For TaNbS5 (Amm2), I need the pressure that brings the lattice parameter c to 14.6702 Å, within 0.0300 Å. The runs use optB88-vdW in SIESTA 5.4.2. Runs are possible at 0, 1.5, 3 and 6 GPa only.

At 3 GPa the result is 14.5185 Å. I need to correct a value that is too low. Given that pressure usually shortens the lattice parameters, the setting to try is 0 GPa. It yields 14.8221 Å. Drawing a straight line through the last two results, I expect the target at about 1.5 GPa. At 1.5 GPa, the nearest setting, the result is 14.6637 Å. That meets the target of 14.6702 Å, and I end the search.

All runs described above are listed below in the order I made them.

```
pressure (GPa)    c (Å)
3               14.5185
0               14.8221
1.5             14.6637
```